We want to know the biaxial strain in the (001) plane at which ZnTe (zinc blende) has a density of 5.53 g/cm³, to within 0.01 g/cm³. The runs below were done with PBE+D3(BJ) in CP2K. Calculations are available only at the following settings: 0, +0.8, +1.6 and +2.4 %.

At 0 %, the first run gives 5.60 g/cm³. We know that stretching a crystal usually lowers its density. With the value too high, the next run uses +0.8 % and gives 5.56 g/cm³. A linear estimate from the last two runs puts the target near +1.40 %. We use the closest available setting, +1.6 %, and get 5.53 g/cm³. Since this is within the tolerance, the search is complete.